Finding the pressure at which Si3N4 (I-43d) reaches a given minimum direct gap

For Si3N4 (I-43d), the minimum direct gap depends on the pressure. Using PBE0@PBE in GPAW 26.7.0, we search for the pressure that gives 6.61 eV, within 0.01 eV. These calculations start from structures relaxed with PBEsol. Consider only 0, 4, 8, 12 and 16 GPa, since runs at any other setting are not possible here.

The first run, at 0 GPa, gives 6.44 eV. The first value is too low, and it was obtained at an end of the range. Only one direction is left. Setting 8 GPa gives 6.53 eV. Drawing a straight line through the last two results puts the target near 15.1 GPa. The closest setting available is 16 GPa. It gives 6.61 eV. Since this agrees with the target 6.61 eV within the tolerance, the search stops here.